At which strain along [100] under uniaxial stress does the band gap of FeAs2 (Pnnm) reach 0.256 eV, within 0.003 eV? We answer this with PBEsol calculations in VASP. Only -3, -1.5, 0, +1.5 and +3 % can be chosen as settings for a run.

The starting run at 0 % comes out at 0.223 eV.

The result falls short of the target. To see which way to go, we make a second run at −1.5 %, giving 0.257 eV.

With this, we are within the tolerance of the target, and no further runs are needed.